# Finding the biaxial strain in the (0001) plane that gives TaNbN2 (P-6m2) its target Fermi velocity

At which biaxial strain in the (0001) plane does the Fermi velocity of TaNbN2 (P-6m2) come to 4.42 ×10⁵ m/s, within 0.03 ×10⁵ m/s? We answer this with PBE runs in CP2K. The setup allows runs at -1.5, 0, +1.5 and +3 % and at no other settings.

The run at −1.5 % gives 4.18 ×10⁵ m/s. Since the first run already uses an extreme setting and its value is too low, the search can only move one way. 0 % is next and gives 4.43 ×10⁵ m/s. The run at 0 % gives 4.43 ×10⁵ m/s, which meets the target of 4.42 ×10⁵ m/s. The search takes two runs.